We are given 16 crystals that contain arsenic and need one with a mean nearest-neighbour distance of 2.612 Å, to within 0.020 Å. Candidates are calculated one by one using PET-MAD-S 1.6 in UPET 0.3.1.

The table gives the known mean atomic mass of the candidates.

| candidate | mean atomic mass (u) |
|---|---|
| AlGa4As5 (I-4m2) | 68.0 |
| Ga4AsP3 (Amm2) | 55.8 |
| LiCdAs (half-Heusler) | 64.8 |
| Ga6Sb4AsP (Cm) | 84.3 |
| Al6Sb5As (Cm) | 70.5 |
| GaB6Sb2As5 (R3m) | 53.8 |
| Ga3SbAsP (P3m1) | 72.8 |
| Ga3AsN2 (Imm2) | 52.0 |
| MoSiAs (P4/nmm) | 66.3 |
| ScIrAs (P-62m) | 104.0 |
| Ga2In3As2P3 (Imm2) | 72.7 |
| Al6BAs6P (Imm2) | 46.7 |
| Al6In2As5N3 (Pm) | 50.5 |
| GaSbAsP (Pm) | 74.3 |
| RbAsF6 (R-3) | 34.3 |
| AlGa2BAs4 (Pm) | 59.6 |

Earlier results for crystals that contain arsenic show that those with a higher mean atomic mass mostly have a larger mean nearest-neighbour distance. This guides the choice of the next candidate.

A first calculation on Ga3SbAsP returns 2.441 Å. As the value falls short of the target, the next candidate should have a higher mean atomic mass. This is Ga6Sb4AsP, at 84.3 u, which gives 2.490 Å. To bring the value up, the next candidate has a higher mean atomic mass: ScIrAs (104.0 u). It returns 2.596 Å. Here we have found the crystal in question, and no further run is needed.